We have 11 films that contain arsenic and want one with an ionisation energy of 7.829 eV, allowing 0.040 eV. Calculations with PBE in VASP 6.6.1 are made for one candidate at a time.

Below is the mean nearest-neighbour distance of each candidate, taken from earlier calculations.

```
candidate,crystal structure,film,mean nearest-neighbour distance (Å)
Al2In3Sb3As2(11-20),R3m,4.4 Å,2.62
Ga2SbAs(11-20),P3m1,4.2 Å,2.49
Al6As5P(010),Cm,18.1 Å,2.43
GaIn2SbAs2(11-20),P3m1,6.6 Å,2.62
ScAsO4(110),I4_1/amd,7.2 Å,1.79
Cd2Si2BiAs3(11-20),–,"8 Å, Bi at the surface",2.46
Ga5Sb4As(100),Imm2,6.5 Å,2.61
GaIn4As3P2(100),Imm2,4.2 Å,2.52
Ga2AsP(100),Pmn2_1,4.0 Å,2.34
Ge15As2N18(0001),–,"8 Å, As at the surface",1.85
Al3Ga2Sb2As3(010),Cm,4.2 Å,2.48
```

For films that contain arsenic, earlier results suggest that mean nearest-neighbour distance and ionisation energy mostly move in opposite directions. A candidate with a larger mean nearest-neighbour distance is therefore likely to have a lower ionisation energy, and we choose accordingly. Our first candidate, Cd2Si2BiAs3(11-20), has an ionisation energy of 4.389 eV. The value lies below the target. Moving to a smaller mean nearest-neighbour distance, we calculate ScAsO4(110), whose mean nearest-neighbour distance is 1.79 Å, and get 7.812 eV. This is the crystal we were looking for, and the search ends here after two runs.